For Si3N4 (P6_3/m), we are looking for the pressure that gives a mean nearest-neighbour distance of 1.713 Å within 0.001 Å. Each run is an LDA calculation in CP2K. For now, the set of settings we can run is limited to 0, 2.5, 5 and 7.5 GPa.

First up is the run at 0 GPa, which gives 1.724 Å. So far the result is too high. Since pressure usually brings the atoms closer together, we moved to 5 GPa next, and that gave 1.713 Å. We are now within the tolerance of the target, so no further runs are needed. In total the search took two runs.